The aim is to find the share of K replaced by Rb at which the band gap of K3Cr2AgO8 (P-3m1) equals 2.55 eV to within 0.01 eV. I use PBE+U calculations carried out with GPAW 26.7.0. The structures used here had been relaxed beforehand with PBE, a different method. I could only run calculations at 0, 33.3, 66.7 and 100 %, so the answer is restricted to these settings.

I begin at 33.3 %, where I find 2.58 eV. This is too high, and a single run does not show which direction to take, so I run a second calculation at 0 %. It gives 2.55 eV. The run at 0 % gives 2.55 eV and thus meets the target. In total, I needed two runs.